I want to find the strain along [11-20] under uniaxial stress at which KNbO3 (R3m) has a band gap of 4.260 eV, to within 0.030 eV. The runs use HSE06@PBE in GPAW 26.7.0. Before these calculations, all structures were relaxed with PBE. Runs are possible only at the following settings: -2.4, -1.6, -0.8 and 0 %.

The run at −1.6 % comes out at 3.921 eV. That is too low. With one run it is not yet clear which way to go, so a second run is made at −0.8 %. It gives 4.091 eV. Linearly, the last two runs point to about 0.00 %. The run at 0 %, as close as the settings allow, gives 4.277 eV. This meets the target of 4.260 eV within the tolerance, which ends the search.

The runs described so far are listed below in the order in which they were done.

| strain (%) | band gap (eV) |
|---|---|
| −1.6 | 3.921 |
| −0.8 | 4.091 |
| 0 | 4.277 |